The question was at which biaxial strain in the (001) plane the density of CdTe (zinc blende) reaches 5.794 g/cm³, within 0.008 g/cm³. I answered it with PET-OMAD-S calculations in UPET 0.3.1. The setup allows runs at -2.4, -1.2, 0 and +1.2 %, but not at any other setting.

Starting at 0 %, the calculation gave 5.815 g/cm³. With the current value too high, and given that stretching a crystal usually lowers its density, the sensible next step was +1.2 %. It produced 5.775 g/cm³. Neither of the adjacent settings 0 % and +1.2 % gets within the tolerance, although 5.794 g/cm³ lies between what they give. The best of them is +1.2 %, with 5.775 g/cm³. By linear interpolation the target would be reached at about +0.6 %, which is not one of the available settings.